The aim was to find which of 13 films with (100) faces that contain oxygen had an electron affinity of 4.05 eV, within 0.10 eV. The electron affinity was calculated for one candidate at a time with PBE in VASP.

Each candidate's mean nearest-neighbour distance, as obtained in earlier calculations, is given in the following table.

```
candidate       crystal structure    film  mean nearest-neighbour distance (Å)
Mg2Zn3O5(100)                C2/m  13.6 Å                               2.0836
GeO2(100)                  rutile   8.9 Å                               1.8716
SnSiO4(100)                  P2_1   9.3 Å                               1.7014
LaLuO3(100)                  Pnma  12.0 Å                               2.2046
SiO2(100)                  rutile  19.0 Å                               1.7612
ZrSO(100)                  P4/nmm   3.6 Å                               2.2638
Mg3Zn2O5(100)                C2/m   8.7 Å                               1.9997
Mg5ZnO6(100)                 C2/m  19.2 Å                               2.1196
Sr2ZrTiO6(100)               I4/m   8.5 Å                               2.0624
LaCuTeO(100)               P4/nmm   8.4 Å                               2.4192
ZrO2(100)                P4_2/nmc   9.1 Å                               2.0673
NaCuO2(100)                  C2/m   8.6 Å                               1.9802
YZnAsO(100)                P4/nmm   7.9 Å                               2.3140
```

Earlier results for films with (100) faces that contain oxygen showed that those with a larger mean nearest-neighbour distance mostly had a smaller electron affinity. This trend guided the choice of candidates.

1. The first calculation, for SnSiO4(100), returned 5.64 eV.
2. The result lay above the target. The next candidate, GeO2(100), had a larger mean nearest-neighbour distance (1.8716 Å) and gave 6.39 eV.
3. Against expectation, GeO2(100) moved the result away from the target, showing that the mean nearest-neighbour distance did not account for everything. The search continued. Since the value exceeded the target, LaLuO3(100) was chosen for its larger mean nearest-neighbour distance of 2.2046 Å. Its result was 2.13 eV.
4. A straight line through the last two results put the target at a mean nearest-neighbour distance of about 2.0545 Å. Of the remaining candidates, Sr2ZrTiO6(100) came nearest (2.0624 Å) and gave 3.08 eV.
5. A straight line through the two latest results set the target near a mean nearest-neighbour distance of 1.9172 Å, so NaCuO2(100), at 1.9802 Å, was calculated next. It gave 5.10 eV.
6. The last two results, joined by a straight line, pointed to a mean nearest-neighbour distance of about 2.0229 Å. Among the remaining crystals, Mg3Zn2O5(100) was closest at 1.9997 Å, giving 4.04 eV.

With this result inside the tolerance, the crystal was identified and no further candidates were examined. The search used six runs.